This section looks for the biaxial strain in the (001) plane that gives Sr2HfTiO6 (Amm2) a mean nearest-neighbour distance of 2.087 Å, allowing a tolerance of 0.001 Å. The calculations were carried out with r2SCAN in the unnamed code. For this part of the report, the only settings that could be modelled were -1.5, 0, +1.5 and +3 %.

The search began with a run at 0 %, giving 2.078 Å. It is known that stretching a crystal usually moves its atoms apart. As the result up to this point was too low, this pointed towards +1.5 %, which gave 2.087 Å. This lies close enough to the target of 2.087 Å, and the search was therefore stopped after two runs.